This search covers 10 crystals of space group Imm2 that contain tellurium. The target is a formation energy of −0.4432 eV/atom, within 0.0300 eV/atom, calculated with PBEsol in Quantum ESPRESSO for one candidate at a time. The table below gives the known mean atomic mass of every candidate.

```
candidate,mean atomic mass (u)
ZnHg2Te2S,125.6
Sc8Te3Se5,71.1
MgZnHgTe3,112.2
Zn5TeSe3S,72.3
MgZnHg3Te5,132.9
Zn5TeSe4,77.0
Mg3Te2Se,67.8
Cd4HgTe5,128.8
ZnCd2Hg2Te5,132.9
CdHg2Te3,149.4
```

The choice is guided by earlier results for crystals of space group Imm2 that contain tellurium: in these, a higher mean atomic mass mostly accompanies a higher formation energy. Starting with Mg3Te2Se, the result is −0.9411 eV/atom. Since the result is too low, MgZnHgTe3 is chosen next for its higher mean atomic mass of 112.2 u. The result is −0.4258 eV/atom. This lies within the tolerance of the target, and the crystal is the one looked for. The search ends after two runs.